### Finding the pressure that gives Ti2Ta2NbC5 (R3m) a chosen volume per atom

Using VASP with PBEsol, we search for the pressure giving Ti2Ta2NbC5 (R3m) a volume per atom of 10.531 Å³, within 0.008 Å³. Runs can only be done at 0, 1.5, 3 and 4.5 GPa.

The first run, at 0 GPa, gives 10.580 Å³. The value so far is too high. Since pressure lowers the volume per atom, the next run uses 1.5 GPa, which gives 10.529 Å³. That is close enough to the target of 10.531 Å³, and the search stops here. An interpolation between runs gives about 1.44 GPa for exactly 10.531 Å³.